The aim is to find which of 9 crystals of space group I4_1/amd has a minimum direct gap of 2.241 eV, within 0.100 eV, calculating one candidate at a time with PBE in the unnamed code.

From earlier calculations, formation energy is already known for each candidate:

| candidate | formation energy (eV/atom) |
|---|---|
| TiO2 | −3.0492 |
| CaMnO2 | −2.0765 |
| MnPbSe2 | −0.4378 |
| ScPO4 | −2.8760 |
| CaMnSe2 | −1.1643 |
| CaMnS2 | −1.3095 |
| SiO2 | −2.5426 |
| MgWO4 | −2.3412 |
| CaCrO4 | −2.4052 |

For crystals of space group I4_1/amd, earlier results indicate that minimum direct gap mostly falls where formation energy is higher. The search uses this to pick candidates.

For the first candidate, CaMnS2, the minimum direct gap comes out at 1.259 eV.

Since the result is too low, CaMnO2 is chosen next for its lower formation energy of −2.0765 eV/atom, and it gives 1.508 eV.

The value lies below the target. A candidate with a lower formation energy is needed. CaCrO4, at −2.4052 eV/atom, gives 2.291 eV.

This crystal is the one that was looked for, and the search ends here.